### A search over the share of Al replaced by In for the mean nearest-neighbour distance of Al (fcc)

This section determines the share of Al replaced by In for which Al (fcc) attains a mean nearest-neighbour distance of 3.1765 Å, to within 0.0200 Å, using LDA calculations in Quantum ESPRESSO. Only the settings 0, 25, 50 and 75 % are available for the runs.

The search begins at 25 %, where the result is 2.9518 Å.

This falls short of the target. To learn which way the setting has to go, a second run is made at 75 %, giving 3.1795 Å. This result lies close enough to the target, so no further runs are needed.